### A worked example: thickness of a hydrogen-capped film with (110) faces and the electron affinity of SiC (zinc blende)

Our question: at what thickness of a hydrogen-capped film with (110) faces does the electron affinity of SiC (zinc blende) reach 2.047 eV, within 0.030 eV? We answer it with PBE0@PBE calculations in GPAW 26.7.0. All structures had already been relaxed with PBE. The calculations here used those structures. Our choice is limited to 4.7, 6.2, 7.8 and 9.3 Å. Any other setting is outside what we can compute.

Our starting point is 4.7 Å. There the value is 1.829 eV.

We started at the extreme setting. The value was too low. So we can only move in one direction, and 6.2 Å comes next. It gives 2.048 eV. That is within the tolerance, so the search ends.